Control of volume per atom in Pb7Bi4Se13 (C2/m) by strain along [100] under uniaxial stress

For Pb7Bi4Se13 (C2/m), the strain along [100] under uniaxial stress is sought at which the volume per atom equals 27.528 Å³ to within 0.009 Å³. Each run uses LDA in CP2K. Calculations are available only at -1, -0.5, 0, +0.5 and +1 %.

We start at 0 %, which gives 27.567 Å³.

So far the value is too high. The next setting, -1 %, is chosen on the side indicated by the fact that stretching a crystal usually gives it more volume, and it gives 27.482 Å³.

A straight line through the two latest runs meets the target at roughly -0.46 %. The next run is therefore at -0.5 %, the nearest available setting, giving 27.525 Å³.

This run is within the tolerance, and the search concludes after three runs.